**Finding the biaxial strain in the (001) plane that sets the band gap of BiSCl (Pnma)**

For BiSCl (Pnma), the biaxial strain in the (001) plane is changed until the band gap is 2.111 eV, within 0.004 eV. All runs are done with r2SCAN+D3(BJ) in GPAW 26.7.0. Only the values -1, -0.5, 0, +0.5 and +1 % can be sampled in the calculations.

The search begins at 0 %, which gives 2.139 eV. The value is too high. A second run, at +1 %, is needed to see which way to go. It gives 2.099 eV. From a straight line through the last two points, the target lies at about +0.70 %. The run at +0.5 % gives 2.118 eV. We found no setting that fits. +0.5 % and +1 % are neighbouring settings, and their results bracket the target of 2.111 eV. Both fall outside the tolerance. +0.5 % gives the closest value, 2.118 eV. A straight line between the two results meets the target at about +0.68 %.